# Pressure needed for a target mean nearest-neighbour distance of WMoSe2S2 (R3m)

This search varies the pressure for WMoSe2S2 (R3m). The target mean nearest-neighbour distance is 2.4711 Å, within 0.0006 Å. Each run is a calculation with GFN1-xTB in tblite 0.8.0. Only the settings 0, 1, 2 and 3 GPa can be computed.

First run at 0 GPa. Result: 2.4757 Å.

The value so far is too high. Since pressure usually brings the atoms closer together, the next setting is 1 GPa. It gives 2.4714 Å. This matches 2.4711 Å within the tolerance. The search stops after two runs.